## Which value of the pressure brings La2AlRuO6 (P4/mmm) to the wanted volume per atom

To see where the volume per atom of La2AlRuO6 (P4/mmm) comes to 11.28 Å³ within 0.03 Å³, I varied the pressure and calculated each case with PET-OMAD-S in UPET. I can't choose the setting freely. The runs can be done at 0, 3, 6 and 12 GPa and at no other values.

At 0 GPa, the first result was 11.61 Å³.

The last result was too high, and since pressure lowers the volume per atom, 6 GPa was the sensible next setting. That run gave 11.28 Å³. Close enough to the target, so I stopped here.